This search looks for a Debye temperature of 470.1 K, within 80.0 K, among 10 elemental crystals. Each candidate is calculated in turn, using r2SCAN in GPAW. Earlier calculations give the mean nearest-neighbour distance of every candidate. The values are listed below.

<table>
<tr><th>candidate</th><th>structure</th><th>mean nearest-neighbour distance (Å)</th></tr>
<tr><td>Ti</td><td>bcc</td><td>2.8193</td></tr>
<tr><td>Pb</td><td>hcp</td><td>3.4747</td></tr>
<tr><td>Si</td><td>I4/mmm</td><td>2.3460</td></tr>
<tr><td>Tl</td><td>bcc</td><td>3.3798</td></tr>
<tr><td>Cu</td><td>hcp</td><td>2.5395</td></tr>
<tr><td>C</td><td>P4_32_12</td><td>1.5678</td></tr>
<tr><td>C</td><td>R-3</td><td>1.4876</td></tr>
<tr><td>Au</td><td>fcc</td><td>2.9306</td></tr>
<tr><td>C</td><td>P6_3/mmc</td><td>1.5370</td></tr>
<tr><td>Ti</td><td>fcc</td><td>2.9046</td></tr>
</table>

For elemental crystals, earlier results link the two properties. Those with a larger mean nearest-neighbour distance mostly have a lower Debye temperature. The next candidate is chosen on this basis. The search begins with Ti (bcc), which gives 215.1 K. Too low. We pick a candidate with a smaller mean nearest-neighbour distance, Cu (2.5395 Å). The result is 358.2 K. By a straight line through the last two points, the target lies at a mean nearest-neighbour distance near 2.3207 Å. We pick Si, with 2.3460 Å. It gives 573.4 K. After three runs, the search stopped without a hit. The expected range for the mean nearest-neighbour distance is 2.3460 Å to 2.5395 Å. This follows from the results and the rule used to pick candidates. No untried candidate is inside this range. The best result was 573.4 K, for Si.